At what pressure does the lattice parameter b of ZrHf2SiSe8 (Amm2) reach 7.404 Å, within 0.002 Å? Calculations with PBE+D3(BJ) in VASP answer this question. Runs are possible at 0, 0.5, 1 and 1.5 GPa and at no other setting.

Starting at 0 GPa, we obtain 7.429 Å.

The current value is too high. Since pressure usually shortens the lattice parameters, the setting should move accordingly. The next run uses 1 GPa. Its value is 7.405 Å. The result falls within the tolerance around the target. The search is complete after two runs.